At what biaxial strain in the (0001) plane does the in-plane stress of Al3As2P (P3m1) come to −3.346 GPa? A result within 0.500 GPa is accepted, and each run is made with PBE+D3(BJ) in GPAW 26.7.0. Only a limited set of settings is available for the calculations, namely -2.4, -1.2, +1.2 and +2.4 %.

The search is begun at −2.4 %, where −4.403 GPa is found. It is known that more stretching needs more tensile stress. With the current value too low, the setting is therefore moved to −1.2 %, and −2.129 GPa is obtained. The target −3.346 GPa lies between the results for the neighbouring settings −2.4 % and −1.2 %, but neither result falls within the tolerance. The closest is obtained with −2.4 %, namely −4.403 GPa. A straight line between the two results reaches the target at about −1.8 %.